Here we search for the share of Cd replaced by Zn that gives CdSe (wurtzite) a density of 5.528 g/cm³, to within 0.010 g/cm³. The calculations are done with PBEsol, using VASP. Only the following settings are open to us for calculations: 0, 25, 50, 75 and 100 %. Any answer must come from one of these.

As a starting point we choose 75 %, and the calculation gives 5.446 g/cm³. The result is lower than we want, but one run cannot tell us the direction to take. We therefore make a second run at 25 %, which gives 5.586 g/cm³. If we draw a straight line through the last two results, it meets the target at roughly 46 %. We take the closest available setting, 50 %, and get 5.528 g/cm³. Because this is within the tolerance, the search is finished after three runs.